Target surface energy for CuW (P4/mmm): a search over the thickness of a film with (110) faces

At which thickness of a film with (110) faces does the surface energy of CuW (P4/mmm) come to 2.380 J/m², within 0.020 J/m²? I answered this with calculations using PET-OMAD-S in UPET. Only 3.7, 7.5, 11.2 and 14.9 Å can be used as settings.

The first run, at 7.5 Å, gives 2.618 J/m². This is above the target, and a single run does not show which way to go, so I made a second run at 14.9 Å. It gives 2.717 J/m². That moved the result away from the target, so the next run was on the other side, at 3.7 Å. It yields 2.368 J/m². That is close enough to the target of 2.380 J/m², and no further runs were needed.

The following table gives the complete sequence of runs described above.

| thickness (Å) | surface energy (J/m²) |
|---|---|
| 7.5 | 2.618 |
| 14.9 | 2.717 |
| 3.7 | 2.368 |